## Target lattice parameter c for Si3N4 (P6_3/m): search over share of N replaced by O

This search targets a lattice parameter c of 2.9280 Å, within 0.0009 Å, for Si3N4 (P6_3/m), varying the share of N replaced by O. All runs use PET-OMat-S in UPET 0.3.1. Calculations are available only at the following settings: 0, 4.17, 6.25 and 12.5 %.

The first run, at 4.17 %, gives 2.9249 Å. The result falls short of the target. To establish the direction, a second run is made at 6.25 %. It gives 2.9282 Å. The result agrees with the target of 2.9280 Å within the tolerance, so no further runs were made. Between the runs, the interpolated setting for exactly 2.9280 Å is about 6.12 %.